A search over the biaxial strain in the (001) plane for a target volume per atom in Li2TiSiO5 (P4/nmm)

Here I looked for the biaxial strain in the (001) plane that gives Li2TiSiO5 (P4/nmm) a volume per atom of 10.143 Å³, allowing a deviation of 0.007 Å³. All runs used r2SCAN in VASP. Since the calculations can only be done at -0.75, 0, +0.75 and +1.5 %, the question really comes down to which of these settings gets closest.

The first run, at 0 %, gives 10.056 Å³. The current result is too low, and stretching a crystal usually gives it more volume. Putting those two together, the next setting to try was +1.5 %. It gave 10.146 Å³. This result is within the tolerance, which ends the search.